Using PBE in CP2K 2026.2, I searched for the biaxial strain in the (001) plane at which the calculated volume per atom of In5As4P (I-4m2) equals 29.54 Å³ to within 0.06 Å³. Calculations can be carried out only at the following settings: 0, +1.5, +3 and +4.5 %.

The initial calculation at 0 % resulted in 29.17 Å³. It is known that stretching a crystal usually gives it more volume. As my value so far was too low, I moved to +1.5 %, where the calculation gave 29.57 Å³.

This is close enough to 29.54 Å³ to fall within the tolerance, so no further runs were needed. Interpolating between the runs, exactly 29.54 Å³ would be reached at about +1.39 %.